# Longitudinal speed of sound among crystals of space group Pm-3m

Using MACE-MPA-0 in MACE 0.3.16, the longitudinal speed of sound of 11 crystals of space group Pm-3m is calculated one candidate at a time until one lies within 0.10 km/s of 5.34 km/s. The volume per atom of each candidate, known from earlier calculations, is listed below.

<table>
<tr><th>candidate</th><th>volume per atom (Å³)</th></tr>
<tr><td>Sc3InO</td><td>18.0</td></tr>
<tr><td>Ba3PbS4</td><td>32.0</td></tr>
<tr><td>Mg3ZnO4</td><td>9.8</td></tr>
<tr><td>Y3InO</td><td>22.4</td></tr>
<tr><td>Ba4TeSe3</td><td>39.0</td></tr>
<tr><td>La3InO</td><td>26.0</td></tr>
<tr><td>Sc3InN</td><td>17.9</td></tr>
<tr><td>V3InN4</td><td>10.2</td></tr>
<tr><td>Ta3WC4</td><td>11.0</td></tr>
<tr><td>YSc3N</td><td>19.8</td></tr>
<tr><td>TaO</td><td>12.8</td></tr>
</table>

Among crystals of space group Pm-3m, a larger volume per atom has mostly gone with a lower longitudinal speed of sound in earlier results, and the search uses this as a guide. For the first candidate, Ta3WC4, the longitudinal speed of sound comes out as 6.68 km/s. This lies above the target. With its larger volume per atom of 19.8 Å³, YSc3N is calculated next and gives 5.30 km/s. This result lies within the tolerance, so this crystal is the one looked for.